Determination of the pressure at which LiInCl4 (R-3m) attains a specified minimum direct gap

A value of the pressure is sought for which LiInCl4 (R-3m) has a minimum direct gap of 2.64 eV, within 0.02 eV. The minimum direct gap is calculated with PBEsol using GPAW. Calculations are available only at the settings 0, 2, 4 and 6 GPa.

The first run, at 4 GPa, gives 2.68 eV.

As the result is too high and a single run does not indicate the direction, a second calculation is performed at 0 GPa, yielding 2.44 eV.

Between 0 GPa and 4 GPa the target must be crossed, so 2 GPa is taken next, with the result 2.57 eV.

The search ends without a suitable setting. The neighbouring settings 2 GPa and 4 GPa give results on either side of the target, 2.64 eV, and both lie outside the tolerance. The nearest result, 2.68 eV, belongs to 4 GPa. Linear interpolation places the target at about 3.3 GPa.

In the table below, each run is given in the order in which it was performed.

```
pressure (GPa)  minimum direct gap (eV)
4                                  2.68
0                                  2.44
2                                  2.57
```